To find a crystal with a transverse speed of sound of 6.17 km/s, within 0.10 km/s, candidates from a set of 13 crystals that contain germanium are calculated one by one. The calculations use PBEsol in Quantum ESPRESSO.

The search uses the mean atomic mass of each candidate, already known and given in this table.

| candidate | structure | mean atomic mass (u) |
|---|---|---|
| ZnGeP2 | I-42d | 50.0 |
| Mg4SiGe | P4/mmm | 33.0 |
| ZrGeO4 | R-3m | 38.0 |
| ScAuGe | half-Heusler | 104.9 |
| HfGeO3 | R3m | 59.8 |
| ZrSiGe4N8 | R3m | 37.3 |
| TlAgGeF6 | F-43m | 55.4 |
| GePb | zinc blende | 139.9 |
| SiGe5C6 | P31m | 38.6 |
| Si3Ge | Fmm2 | 39.2 |
| TaIrGe | half-Heusler | 148.6 |
| TiSi4GeN8 | F-43m | 24.6 |
| PdRuGe | half-Heusler | 93.4 |

Among crystals that contain germanium, earlier results suggest that the transverse speed of sound mostly falls as the mean atomic mass rises. The search uses this to choose the next candidate.

The search starts with ZrSiGe4N8, whose transverse speed of sound turns out to be 4.36 km/s.

Too low, so the next choice is TiSi4GeN8, whose mean atomic mass is lower (24.6 u). The result is 6.12 km/s.

This is the crystal that was looked for, found after two runs.